For Ag (fcc), the share of Ag replaced by Au that gives a longitudinal speed of sound of 3.49 km/s within 0.01 km/s is determined with EAM, using LAMMPS. Only the settings 0, 25, 50, 75 and 100 % are available for runs.

The first run, at 75 %, gives 3.40 km/s. The value falls short of the target. Since the direction is not known from a single run, a second run is made at 25 %, giving 3.51 km/s.

The target is enclosed by the runs at 25 % and 75 %, so 50 % is calculated next and gives 3.48 km/s. The tolerance is met, and the search is concluded after three runs.

The table below lists every run described above, in the order performed.

```
share replaced (%)  longitudinal speed of sound (km/s)
75                                                3.40
25                                                3.51
50                                                3.48
```